The question was which of these 10 crystals of space group Pnnm reaches a density of 4.281 g/cm³, give or take 0.100 g/cm³. I worked through them one by one with PBE in VASP.

Here are the candidates with their mean atomic mass, which I had beforehand:

| candidate | mean atomic mass (u) |
|---|---|
| AlN2 | 18.3 |
| AgO2 | 46.6 |
| CrN2 | 26.7 |
| Y2Si | 68.6 |
| Y2W | 120.6 |
| Pb2B | 141.7 |
| RuP2 | 54.3 |
| GeSb2 | 105.4 |
| Ti2C | 35.9 |
| PdCl4 | 49.6 |

Earlier results for crystals of space group Pnnm show that those with a higher mean atomic mass mostly have a higher density, so I used that to guide my choice.

1. I began with Y2W and found a density of 7.141 g/cm³.
2. Too high. Next I took Y2Si, whose mean atomic mass is lower (68.6 u), and got 3.796 g/cm³.
3. As the last result was too low, the search moved to a higher mean atomic mass and took GeSb2 (105.4 u), giving 6.279 g/cm³.

After three runs, I have to stop the search without a match. Going by the results so far and the rule I used to pick candidates, the crystal we want should have a mean atomic mass between 68.6 u and 105.4 u, but none of the candidates I haven't tried yet falls in that range. The closest I got was Y2Si's, at 3.796 g/cm³.